The target is a density of 9.2 g/cm³, within 0.3 g/cm³. There are 13 crystals that contain vanadium to choose from. Each is calculated in turn with PET-OMat-S in UPET. The following table lists the candidates with their mean atomic mass, known beforehand.

\begin{tabular}{lrr}
\hline
candidate & structure & mean atomic mass (u) \\
\hline
VRuN2 & P4/mmm & 45.01 \\
VPt8 & I4/mmm & 179.06 \\
V3Al3As8 & R3 & 59.51 \\
KVSO2 & P4mm & 30.82 \\
HfV3O8 & C222 & 38.28 \\
TaVMo8Si3Ge3 & C2 & 81.35 \\
ZrHfV2Si4 & Pm & 60.49 \\
NaVH3O & P-1 & 15.49 \\
VCo6Si3Ge3 & P6mm & 54.36 \\
V2MnFe & P4/mmm & 53.17 \\
V3Au & Pm-3n & 87.45 \\
La2VMnO6 & R-3 & 47.97 \\
Ti2VGeO8 & Cmm2 & 28.94 \\
\hline
\end{tabular}

For crystals that contain vanadium, earlier results link the mean atomic mass and the density. A higher mean atomic mass mostly means a higher density. The choice of candidates follows this rule.

The search begins with VCo6Si3Ge3. Its density is 7.4 g/cm³.

Since the value is too low, we move to a higher mean atomic mass. The candidate is TaVMo8Si3Ge3 (81.35 u), which gives 9.1 g/cm³.

The result for TaVMo8Si3Ge3 is 9.1 g/cm³, which meets the target of 9.2 g/cm³. The search needed two runs.